Calculations with PBE in CP2K were used to determine the biaxial strain in the (11-20) plane at which the maximum zone-centre phonon frequency without LO shift of InSb (wurtzite) reaches 161.04 cm⁻¹, within 0.50 cm⁻¹. No settings other than 0, +1.2, +2.4 and +3.6 % were considered in the calculations.

At 0 %, the first run yields 168.17 cm⁻¹. A value that was too high was obtained in the first run, which used one of the two extreme settings. The remaining candidates all lay on one side, and +2.4 % was taken next. The result was 160.76 cm⁻¹. This value lies within the tolerance, so the search was concluded after two runs. From an interpolation between the runs, exactly 161.04 cm⁻¹ is expected at about +2.31 %.